**Searching crystals of space group Pm-3m for a target density**

Target: a density of 3.90 g/cm³, within 0.20 g/cm³. Candidates: 10 crystals of space group Pm-3m. Method: PET-OMat-S in UPET 0.3.1, one candidate per run.

Each candidate's mean atomic mass is known in advance and listed below.

| candidate | mean atomic mass (u) |
|---|---|
| Zr4C3N | 51.9 |
| Hg3PbS4 | 117.2 |
| Sr3SbAs | 91.9 |
| CdSn3S4 | 74.6 |
| Cr3GaN | 47.9 |
| La3ScBr3 | 100.2 |
| V3CdN | 55.8 |
| Ca3CS | 32.9 |
| Mg8Si3Ge | 29.3 |
| YC6 | 23.0 |

For crystals of space group Pm-3m, earlier results show mean atomic mass and density mostly rising together. A higher mean atomic mass therefore points to a higher density.

The first candidate is Hg3PbS4, with a density of 8.49 g/cm³.

The value exceeds the target, which points to a lower mean atomic mass. Zr4C3N, with 51.9 u, gives 6.72 g/cm³.

Above the target. Next is YC6, whose mean atomic mass is lower at 23.0 u, giving 4.07 g/cm³.

That matches the target of 3.90 g/cm³, so this is the crystal sought. The search ends after three runs.